The task: find the biaxial strain in the (010) plane at which HfSnPb2O6 (Pmm2) has a minimum direct gap of 2.69 eV, within 0.01 eV. We use PBEsol in SIESTA for each run. The crystal structures were relaxed beforehand with a different method, r2SCAN. Pick from -2, -1, 0, +1 and +2 %. Those are the only settings we can run.

First run: at +2 %, we get 2.62 eV. The first run sat at one end of the settings, and the value was too low. There is nowhere to go but the other way. So the next run uses 0 %, which gives 2.69 eV. That is within the tolerance, so the search stops here.